### Searching crystals that contain gallium for a target effective electron mass

Candidates: 17 crystals that contain gallium. Wanted: an effective electron mass of 0.51 mₑ, tolerance 0.02 mₑ. The effective electron mass is computed candidate by candidate with WC in SIESTA 5.4.2. Earlier calculations give the band gap for every candidate. These values are listed here.

<table>
<tr><th>candidate</th><th>structure</th><th>band gap (eV)</th></tr>
<tr><td>Sc2AlGaO6</td><td>R3</td><td>4.63</td></tr>
<tr><td>Ga2HgSe4</td><td>I-4</td><td>0.95</td></tr>
<tr><td>KNaGa2O4</td><td>P1</td><td>2.88</td></tr>
<tr><td>GaAlAs2</td><td>Cm</td><td>1.05</td></tr>
<tr><td>AlGa2As2P</td><td>P3m1</td><td>0.97</td></tr>
<tr><td>AlGaAu2S4</td><td>I-4</td><td>0.49</td></tr>
<tr><td>KNaGa2O4</td><td>P-1</td><td>2.90</td></tr>
<tr><td>Al2Ga3InN6</td><td>P31m</td><td>2.08</td></tr>
<tr><td>Al3GaSe6</td><td>R3</td><td>0.60</td></tr>
<tr><td>GaInBi2O6</td><td>P-6m2</td><td>1.30</td></tr>
<tr><td>Li3AlGa2S3O3</td><td>P1</td><td>2.29</td></tr>
<tr><td>Ga4As3F3</td><td>Cm</td><td>0.67</td></tr>
<tr><td>ScAlGaBiO6</td><td>R3</td><td>2.75</td></tr>
<tr><td>GaAgO2</td><td>R-3m</td><td>0.58</td></tr>
<tr><td>Cs2KGaCl6</td><td>F-43m</td><td>3.68</td></tr>
<tr><td>ScGaCu2O4</td><td>P-3m1</td><td>1.01</td></tr>
<tr><td>Ga2CdS4</td><td>I-4</td><td>2.17</td></tr>
</table>

Among crystals that contain gallium, a larger band gap mostly goes with a larger effective electron mass. This is known from earlier results. The search uses it to pick candidates.

Starting candidate: KNaGa2O4 (P-1), with 0.30 mₑ.

The result is below the target. Cs2KGaCl6 has a larger band gap (3.68 eV) and is tried next. It gives 0.51 mₑ.

This crystal fits. The search is complete after two runs.